The question was which of 13 crystals that contain germanium would give a density of 5.72 g/cm³, with a tolerance of 0.10 g/cm³. Candidates were calculated one after the other with r2SCAN+D3(BJ) in the unnamed code.

The table below gives the mean atomic mass of every candidate, which was known beforehand.

```
candidate   structure  mean atomic mass (u)
In2CdGeO6       P-6m2                  51.1
Ca2SiGeN4         I-4                  29.6
Si3Ge3N8          P-6                  29.6
Hf2SiGeO8         I-4                  48.8
Zr2SiGe        Pmn2_1                  70.8
TiTaSi3Ge          C2                  64.3
Mg2GeSnO6        C2/m                  33.6
MgGeO3            R-3                  29.0
GeC              P3m1                  42.3
TiGe2            Immm                  64.4
SiGeO4          P-6m2                  27.5
TiNbSi3Ge          C2                  49.6
BeCu2GeSe4        I-4                  65.6
```

We used a trend seen in earlier results for crystals that contain germanium: a higher mean atomic mass mostly went with a higher density.

First, GeC was calculated, giving a density of 5.96 g/cm³.

Because the last result was too high, Mg2GeSnO6, with a lower mean atomic mass of 33.6 u, was calculated next and gave 5.65 g/cm³.

This was the crystal we had been looking for, and the search ended there.